Which of the crystals of space group I4/mmm has the wanted effective electron mass

We look among 11 crystals of space group I4/mmm for one whose effective electron mass is 0.39 mₑ, to within 0.02 mₑ. Each candidate is calculated separately with r2SCAN in VASP. Earlier calculations give the band gap for each candidate, as follows.

```
candidate,band gap (eV)
In2Pb3O6,1.6
Ba3Ga2O6,1.3
Y7ScIn4N12,0.5
Na2La2Ti3O10,2.6
Sr3Ti2O7,2.4
Y2GaN3,1.2
Sr3Ga2O6,1.7
SnPb4Se2S3,0.4
Pb4TeSe2S,0.5
Cs2AgBiI2Br4,1.3
KCuO,1.6
```

Among crystals of space group I4/mmm, a larger band gap has mostly gone with a larger effective electron mass in earlier results, so the search uses that.

First candidate: KCuO. Its effective electron mass comes out at 0.58 mₑ. Since that is too high, we pick a crystal with a smaller band gap, namely Y2GaN3 at 1.2 eV. It gives 0.31 mₑ. Below target. Next is Ba3Ga2O6, with a larger band gap of 1.3 eV. Result: 0.38 mₑ. This crystal meets the condition, and the search ends here.